I am searching 16 crystals of four elements for a maximum zone-centre phonon frequency without LO shift of 307.3 cm⁻¹, within 20.0 cm⁻¹, calculating one candidate at a time with SevenNet-0 in SevenNet 0.13.0.

The volume per atom for every candidate is known from previous runs. Here they are:

| candidate | structure | volume per atom (Å³) |
|---|---|---|
| BaSrIn2O5 | Cc | 16.93 |
| ThKCuS3 | Cmcm | 25.51 |
| In2SiGeO7 | Cm | 12.93 |
| ZrSi5Ge2C4 | P3m1 | 14.37 |
| Ga5InSb3As3 | Cm | 27.72 |
| Sc6InBiN8 | C2/m | 12.17 |
| Mg2GeSnO6 | R3 | 10.90 |
| Mg4ScAlO7 | P6_3/mmc | 11.62 |
| ScAlCu2O4 | P-3m1 | 11.60 |
| CoPtW8Si2 | P422 | 14.90 |
| Zn2SiSnO6 | R3 | 10.20 |
| ZrGe3Sn2O9 | P-3m1 | 14.45 |
| ZrHfGe2O6 | R3m | 14.59 |
| LaSc2TiO6 | P-3m1 | 13.54 |
| AlGa5As5P | P3m1 | 23.24 |
| Y2Al2SiGe | Amm2 | 20.20 |

Among crystals of four elements, a larger volume per atom has mostly gone with a lower maximum zone-centre phonon frequency without LO shift in earlier results, so I let that guide the choice.

First run: ZrSi5Ge2C4, with a maximum zone-centre phonon frequency without LO shift of 813.9 cm⁻¹. Above target. Next candidate: ThKCuS3, volume per atom 25.51 Å³, which is larger. It gives 305.2 cm⁻¹. Good enough: this crystal meets the target, and it took two runs.